At which pressure does the lattice parameter c of CoNi2Cu2 (R3m) come to 30.126 Å, within 0.040 Å? Calculations with EAM in LAMMPS are used to answer this. No runs can be made at settings other than 0, 5, 10 and 15 GPa.

A first run at 0 GPa yields 30.926 Å. The value so far is too high. Since pressure usually shortens the lattice parameters, the next setting is 5 GPa, which gives 30.623 Å. The linear estimate from the last two runs is about 13.2 GPa. The closest setting that can be run is 15 GPa, and it gives 30.139 Å. This meets the target within the tolerance. The search ends after three runs.